### Matching a required Young's modulus within a set of crystals that contain aluminium

The objective was a Young's modulus of 111.35 GPa, within 9.00 GPa, from one of 11 crystals that contain aluminium. Candidates were calculated one after another in the unnamed code with PBEsol. Values of formation energy for all candidates, taken from previous calculations, were as follows.

| candidate | structure | formation energy (eV/atom) |
|---|---|---|
| Sc4AlN5 | R-3m | -1.885 |
| BeAl2SiAs4 | I-42m | -0.296 |
| Al2GaBiAs2 | P3m1 | -0.154 |
| Al2GaInCu4O8 | C2/m | -1.642 |
| AlGaSbAs | P3m1 | -0.211 |
| Al5GaAs3N3 | P3m1 | -0.516 |
| Al4CoNi2Rh | Pmmm | -0.740 |
| Al2GaInB2Sb6 | C2 | 0.218 |
| HfAl2W3C2 | P3m1 | -0.232 |
| Hf3AlC | Cmcm | -0.632 |
| AlGa2In2Sb5 | R3m | -0.078 |

For crystals that contain aluminium, earlier results indicated that the Young's modulus was mostly lower where the formation energy was higher. The search made use of this.

1. AlGa2In2Sb5 was calculated first. Its Young's modulus came out at 62.46 GPa.
2. To bring the value up, a lower formation energy was needed. BeAl2SiAs4, at -0.296 eV/atom, was calculated and returned 116.17 GPa.

The requirement was met, and no further crystals were examined.